## Screening crystals that contain titanium by density of states near the Fermi level

The aim is a crystal with a density of states near the Fermi level of 0.429 states/eV per atom, within 0.010 states/eV per atom, chosen from 10 crystals that contain titanium. Candidates are calculated one by one with HSE06 in the unnamed plane-wave code. From earlier calculations I already know the mean nearest-neighbour distance of each candidate:

```
candidate           mean nearest-neighbour distance (Å)
HfTi2VN4 (Pmm2)                                    2.11
Ti2GaMo (P4/mmm)                                   2.72
TiNbSi4 (F222)                                     2.53
Ti3C2N (I4/mmm)                                    2.13
TiAl3 (Cu3Au type)                                 2.80
Hf3TiN4 (P4/mmm)                                   2.19
TiCu (P4/nmm)                                      2.59
Ti3Mo2 (R-3m)                                      2.63
Ti3Co4Cu (R-3m)                                    2.43
HfTi2NbN4 (P4/mmm)                                 2.13
```

Among crystals that contain titanium, a larger mean nearest-neighbour distance has mostly gone with a higher density of states near the Fermi level in earlier results, so I let that steer the search. I start with HfTi2NbN4, whose density of states near the Fermi level comes out at 0.300 states/eV per atom. Since the value lies below the target, I choose a crystal with a larger mean nearest-neighbour distance. This is Ti3Co4Cu (2.43 Å), which gives 0.366 states/eV per atom. A straight line through the last two results puts the target at a mean nearest-neighbour distance of about 2.72 Å. Of the crystals left, Ti2GaMo comes nearest, at 2.72 Å, and it gives 0.428 states/eV per atom. That meets the target 0.429 states/eV per atom within the tolerance, so the search ends with this crystal.